# Which strain along [0001] under uniaxial stress gives SrCa2P2O8 (R-3m) the volume per atom we want?

I want the volume per atom of SrCa2P2O8 (R-3m) to come to 11.55 Å³, within 0.01 Å³, and I search for the strain along [0001] under uniaxial stress that achieves this with PBEsol+D3(BJ) calculations in SIESTA 5.4.2. You can choose among 0, +1.2, +2.4 and +3.6 %, since these are the settings at which runs can be done.

The first calculation is at 0 %. It gives 11.34 Å³. With the value too low, I look at what we know: stretching a crystal usually gives it more volume. This points me to +1.2 %, and that run gives 11.40 Å³. According to a linear estimate from the last two runs, about +4.2 % should hit the target. The nearest available choice is +3.6 %. It yields 11.55 Å³. This meets the target of 11.55 Å³ within the tolerance, and the search stops.

The table below lists all the runs I have just described, in the order in which I made them.

```
strain (%)  volume per atom (Å³)
0                          11.34
1.2                        11.40
3.6                        11.55
```